Target: a lattice parameter c of 9.08 Å for TiSi2GeO8 (P3m1), to within 0.01 Å. Variable: pressure. Calculations: r2SCAN, VASP. Calculations are available only at 0, 5, 10, 15 and 20 GPa.

An initial calculation at 5 GPa gives 9.13 Å. The result is too high. The next setting, 10 GPa, was taken on the side indicated by the fact that pressure usually shortens the lattice parameters. It gave 9.07 Å. This meets the target within the tolerance. No further runs were made. Exactly 9.08 Å corresponds, by interpolation between the runs, to about 9.17 GPa.